Locating the strain along [010] under uniaxial stress at which HfO2 (Pnma) attains a target minimum direct gap

For HfO2 (Pnma), we seek the strain along [010] under uniaxial stress that yields a minimum direct gap of 3.13 eV to within 0.02 eV, by means of PBEsol calculations in CP2K. Runs are available exclusively at -3, -2, -1 and 0 %, and no intermediate settings were examined.

At -1 %, the first run returns 3.26 eV.

With the result too high and only one point available, the trend cannot be inferred, so we also calculate at -2 %, obtaining 3.13 eV.

Agreement with 3.13 eV is thus achieved within the tolerance, concluding the search after two runs.